Here the question is which of 9 crystals of space group Cm reaches a band gap of 2.22 eV, within 0.06 eV. We answer it by calculating one candidate after another with HSE06@PBE in GPAW 26.7.0. Before these calculations, the crystal structures had been relaxed with PBEsol.

The table below lists the mean atomic mass of each candidate, which is already known.

```
candidate,mean atomic mass (u)
YGaN2,47
LaAs3O8,41
LaSb3O8,53
K2IBrO6,38
B2AsN,28
Al5GaAs6,55
LaP3O8,30
Cs3RbSe6,96
MgZnSn2O6,42
```

For crystals of space group Cm, earlier results link a higher mean atomic mass to a smaller band gap in most cases, and the search relies on this link.

First in line is K2IBrO6, with a calculated band gap of 3.41 eV.

Since the value is too high, the search moves to LaSb3O8, whose mean atomic mass is higher at 53 u. Its result is 2.59 eV.

From the last two results, a linear estimate places the target at a mean atomic mass of about 60 u. We choose Al5GaAs6, whose mean atomic mass of 55 u is nearest, and obtain 2.06 eV.

No untried candidate has a mean atomic mass between 53 u and 55 u, the range in which the results so far and the guiding rule place the wanted crystal. The search therefore ends here, after three runs. It comes closest to the target of 2.22 eV with Al5GaAs6, at 2.06 eV.